Searching among crystals of space group P3m1 for a wanted volume per atom

Target: a volume per atom of 14.39 Å³, with a tolerance of 0.70 Å³. Candidates: 12 crystals of space group P3m1. Each is calculated in turn with PET-OMat-S in UPET. Here are the candidates with their known mean atomic masses:

| candidate | mean atomic mass (u) |
|---|---|
| Mg4Te3Se | 69.9 |
| AlCu7Ag8 | 83.4 |
| In6SbAsP2N2 | 81.3 |
| CuAg2Br2Cl | 79.1 |
| Cd2TeSe | 107.8 |
| Ti5TaAl2C4 | 43.5 |
| Ga3BSbP3 | 54.3 |
| Mg2Pb4SeS5 | 93.1 |
| IrPbAsP | 126.3 |
| Mg3HgTe2S2 | 74.1 |
| SiGe4Pb3 | 117.5 |
| HgSn2Te2Se | 128.7 |

The choice is guided by earlier results for crystals of space group P3m1, where a higher mean atomic mass mostly went along with a larger volume per atom.

The calculation for CuAg2Br2Cl, our first candidate, gives a volume per atom of 22.00 Å³. That result is too high, so a crystal with a lower mean atomic mass comes next: Ti5TaAl2C4, whose mean atomic mass is 43.5 u. It gives 12.89 Å³. Drawing a straight line through the two latest results gives a mean atomic mass of about 49.4 u. We take Ga3BSbP3, at 54.3 u the closest of those left, and get 20.20 Å³. The search ends here without a match. Going by the results so far and the rule that guided the search, the crystal we want should have a mean atomic mass between 43.5 u and 54.3 u, but none of the untried candidates falls in that range. The closest result came from Ti5TaAl2C4, at 12.89 Å³.